This search goes through 14 crystals of four elements to find a Debye temperature of 278.21 K, within 20.00 K. One candidate is calculated at a time, using PET-OMAD-S in UPET.

For each candidate, the volume per atom is already known from previous calculations. The table lists these values.

```
candidate           volume per atom (Å³)
Al4Bi2SbAs (P-42m)                  28.8
AlGa7Sb2As6 (R3)                    22.1
Li2CdGe2Sn (R3m)                    20.8
AlGa3SbP3 (R3m)                     22.1
TiVCN (P4/mmm)                       9.1
Mg2ZnCd4Se7 (R3m)                   26.7
Zn4TeSeS2 (I-42m)                   22.0
SrCaCd4As4 (C2/m)                   24.3
Ga4SbPN2 (I-42m)                    16.9
GaCdSbSe (R3m)                      28.3
CdAg2GeTe4 (I-42m)                  31.4
LaAuBiSb (Pmm2)                     26.1
Nb2WMoAs4 (Pmm2)                    16.4
Sc3AlInN5 (R3m)                     10.9
```

In crystals of four elements, as earlier results show, the Debye temperature mostly falls as the volume per atom rises: a larger volume per atom goes with a lower Debye temperature. This guides the search. The first candidate is TiVCN. Its Debye temperature comes out as 851.56 K. The value lies above the target, so the next candidate needs a larger volume per atom. GaCdSbSe, with 28.3 Å³, gives 210.66 K. By a linear estimate from the last two results, the target lies near a volume per atom of 26.3 Å³. The closest candidate left is LaAuBiSb (26.1 Å³). It gives 176.94 K. For LaAuBiSb the value went the wrong way, contrary to the rule of thumb. The volume per atom alone does not decide the outcome, and the search continues. Since the value is too low, AlGa7Sb2As6 is chosen next for its smaller volume per atom, 22.1 Å³. It gives 281.77 K. That matches the target of 278.21 K, so this is the crystal sought. The search stops here.